Finding the share of Cl replaced by Br that gives AuCl (I4_1/amd) its desired density

The aim here is to find the share of Cl replaced by Br at which AuCl (I4_1/amd) attains a density of 8.157 g/cm³, to within 0.020 g/cm³. The answer comes from calculations with PBEsol, run in the unnamed plane-wave code. Calculations are available only at the following settings: 0, 25, 50, 75 and 100 %.

Starting at 50 % gives a value of 8.072 g/cm³.

The result is too low. To learn which way the value moves, a second calculation is made at 75 %, which returns 8.162 g/cm³.

The result falls within the tolerance, which concludes the search.